The strain along [11-20] under uniaxial stress giving Sc2GaN3 (P-3m1) a minimum direct gap of 1.733 eV (within 0.010 eV) is sought. Each run uses PBEsol in VASP. Runs are available only at -2.4, -1.6, -0.8 and 0 %.

At 0 %: 1.933 eV.

Result of the first run is above the target. That run already sat at the limit of the range, so the search can only move one way. −1.6 % gives 1.815 eV.

A line through the last two results gives about −2.71 %. Nearest setting is −2.4 %, result 1.732 eV.

This is within the tolerance around the target of 1.733 eV, so the search ends here after three runs.